# Finding the biaxial strain in the (0001) plane at which Ga2PN (P3m1) reaches the wanted in-plane stress

For Ga2PN (P3m1), the aim is to find the biaxial strain in the (0001) plane at which the in-plane stress becomes 6.06 GPa, within 0.70 GPa. This was done with PBEsol, using VASP. I should say that runs are possible at -3, -1.5, +1.5 and +3 % and at nothing in between.

The first run, at -3 %, gave -7.50 GPa. Up to now the value is too low. It is known that more stretching needs more tensile stress. Following that, the search moves on to +1.5 %, where the result is 3.13 GPa. A straight line through the last two runs reaches the target at about +2.7 %. The nearest setting available is +3 %, which gave 5.93 GPa. This result is close enough to 6.06 GPa, so no further runs are needed. The search took three runs in total.